**Finding the share of Li replaced by Na that gives Li2Se (antifluorite) a target mean nearest-neighbour distance**

Calculations with r2SCAN+D3(BJ) in the unnamed code are used to find the share of Li replaced by Na at which Li2Se (antifluorite) has a mean nearest-neighbour distance of 2.607 Å, within 0.020 Å. The set of permitted settings is limited to 0, 37.5, 50, 87.5 and 100 %.

The initial run is made at 50 % and gives 2.765 Å. This is too high, and one run does not show which way to go. A second run at 87.5 % gives 2.848 Å. Since the last step led away from the target, the next run goes to the other side, at 0 %, and yields 2.564 Å. Between 0 % and 50 % the result crosses the target, so 37.5 % is tried next and gives 2.681 Å. Between 0 % and 37.5 % the result passes the target of 2.607 Å, but both values stay outside the tolerance and no further setting is available. The best result is 2.564 Å, at 0 %. A straight line through the two results reaches the target at about 14 %.